**Crystals that contain aluminium with a given volume per atom**

For 10 crystals that contain aluminium, the question is which one has a volume per atom of 16.167 Å³ within 0.400 Å³. Runs use PET-MAD-S 1.6 with UPET 0.3.1, one crystal at a time. The candidates and their mean atomic masses, known in advance:

```
candidate     structure  mean atomic mass (u)
TiAlRhRu           P4mm                    70
Mg2AlAgS4         I-42m                    39
Al4GaAs5            R3m                    55
Al3Cu2             C2/m                    42
Al2GaIn2B3P8         Pm                    40
Al2In2Sb3P         Pmm2                    85
AlGaAg2S4         I-42m                    55
ScAl2InN4          P3m1                    34
ScAlIn4As5N        P3m1                    77
Al2TeC              R3m                    48
```

The candidates are crystals that contain aluminium. Earlier results for crystals that contain aluminium indicate that a higher mean atomic mass mostly comes with a larger volume per atom, and this guides which candidate is tried. The search begins with ScAl2InN4, whose volume per atom comes out at 12.652 Å³. The result falls short of the target. Next is Al3Cu2, whose mean atomic mass is higher at 42 u, and it gives 13.840 Å³. Below target, so a higher mean atomic mass is needed. Al2TeC, at 48 u, gives 19.227 Å³. The search did not find the wanted crystal. Its mean atomic mass should fall between 42 u and 48 u, going by the rule followed and the results from three runs. No candidate left untried lies in that interval. The closest result was for Al3Cu2, with 13.840 Å³.